Target: a volume per atom of 12.397 Å³ for LaLuTa2O8 (C2), with a tolerance of 0.030 Å³. We vary the biaxial strain in the (100) plane and calculate each case with MACE-MPA-0 in MACE 0.3.16. The settings we can actually compute are -3.6, -2.4, -1.2 and 0 %, and no others.

Starting from 0 %, we obtain 12.994 Å³. We are too high at the moment. We know that stretching a crystal usually gives it more volume. That points to -2.4 %, which gives 12.607 Å³. Drawing a line through the last two points puts the target near -3.7 %. We take -3.6 %, the closest option, and get 12.412 Å³. That is inside the tolerance. No further runs are needed.